For InN (rock salt), the question is which biaxial strain in the (001) plane gives a volume per atom of 13.178 Å³, within 0.020 Å³. Calculations with MACE-MPA-0, run in MACE 0.3.16, are used to answer it. The runs were limited to 0, +0.8, +1.6 and +2.4 %, and any answer has to be chosen from among these settings.

A first calculation at 0 % yields 12.931 Å³. Because stretching a crystal usually gives it more volume, a result that is too low tells us which side to search on. The next run uses +0.8 % and gives 13.051 Å³. Drawing a straight line through the last two points gives about +1.65 % for the target. The nearest setting we can use is +1.6 %. It gives 13.175 Å³. This is within the tolerance, so the search ends here.